The density of states near the Fermi level of Ta2CS (R-3m) depends on the thickness of a film with (11-20) faces. The aim is a value of 0.52 states/eV per atom, within 0.01 states/eV per atom. The runs use r2SCAN in the unnamed code. Calculations are available only at 4.9, 8.1, 11.3 and 14.6 Å.

Run 1 is at 14.6 Å and gives 0.38 states/eV per atom. A value that is too low came from the first run. That run used a setting at the end of the range. The remaining candidates all lie on one side. 11.3 Å comes next. The result is 0.46 states/eV per atom. Further in the same direction lies 8.1 Å. The run there gives 0.49 states/eV per atom. The value moved toward the target but did not reach it. A run further on, at 4.9 Å, gives 0.51 states/eV per atom. This is within the tolerance. The search ends here.